The search covers 13 crystals of space group Pnma, looking for a mean nearest-neighbour distance of 2.290 Å within 0.050 Å. I calculated the mean nearest-neighbour distance for one candidate at a time, with LDA in CP2K.

The table below gives the mean atomic mass of each candidate, which was known in advance.

```json
[
  {"candidate": "SnS", "mean atomic mass (u)": 75.38},
  {"candidate": "Sb2Te3", "mean atomic mass (u)": 125.26},
  {"candidate": "MgGeO3", "mean atomic mass (u)": 28.99},
  {"candidate": "CrP", "mean atomic mass (u)": 41.48},
  {"candidate": "SnSO4", "mean atomic mass (u)": 35.79},
  {"candidate": "GeS", "mean atomic mass (u)": 52.34},
  {"candidate": "Sb2S3", "mean atomic mass (u)": 67.94},
  {"candidate": "Zr2CN", "mean atomic mass (u)": 52.12},
  {"candidate": "BiSBr", "mean atomic mass (u)": 106.98},
  {"candidate": "AlPO4", "mean atomic mass (u)": 20.33},
  {"candidate": "TiSe", "mean atomic mass (u)": 63.42},
  {"candidate": "Sb2Se3", "mean atomic mass (u)": 96.09},
  {"candidate": "LaSi", "mean atomic mass (u)": 83.50}
]
```

For crystals of space group Pnma, earlier results suggest a trend: the mean atomic mass and the mean nearest-neighbour distance tend to rise together, so those with a higher mean atomic mass mostly have a larger mean nearest-neighbour distance. This guides which one to pick.

Starting with SnSO4, the calculated mean nearest-neighbour distance is 1.617 Å. The result is below the target. I therefore moved to a crystal with a higher mean atomic mass, namely LaSi (83.50 u), which gives 2.793 Å. The last two results, joined by a straight line, reach the target at a mean atomic mass near 63.09 u. TiSe is the nearest remaining candidate, at 63.42 u, and comes out at 2.491 Å. Drawing a straight line through the last two points, the target should lie near a mean atomic mass of 50.06 u. The closest remaining candidate is Zr2CN at 52.12 u, which gives 2.288 Å. This crystal is the answer, since its result is within the tolerance of the target.